### Searching crystals of space group Fm-3m that contain fluorine for a chosen band gap

We have 9 crystals of space group Fm-3m that contain fluorine. We want one with a band gap of 4.31 eV, give or take 0.30 eV. Each candidate is calculated separately with HSE06 in the unnamed plane-wave code. Keep in mind how the structures were prepared. They were relaxed earlier with PBE. Here are the candidates with their mean atomic mass. These values are known in advance.

| candidate | mean atomic mass (u) |
|---|---|
| Cs2ZnMoF6 | 54.1 |
| Cs3CoF6 | 57.2 |
| Cs2LiMoF6 | 48.3 |
| Cs2CdMoF6 | 58.8 |
| ZrNiF6 | 33.0 |
| Rb2SiF6 | 34.8 |
| Cs2TlMoF6 | 68.0 |
| LaF3 | 49.0 |
| Cs2NaMoF6 | 49.9 |

We can use earlier results for crystals of space group Fm-3m that contain fluorine. In these, a higher mean atomic mass usually comes with a smaller band gap. So the mean atomic mass helps us choose. We start with Cs2TlMoF6. The calculation gives 3.70 eV. The result is below what we want. We turn to Cs2CdMoF6, which has a lower mean atomic mass of 58.8 u. Its calculation gives 0.00 eV. This step did not help. The result for Cs2CdMoF6 went the wrong way. The mean atomic mass is only a rough guide. So we keep searching. Since the result is too low, I chose a crystal with a lower mean atomic mass next, namely Cs2LiMoF6 (48.3 u), and it gives 4.50 eV. So this crystal matches the target of 4.31 eV. We can stop the search now.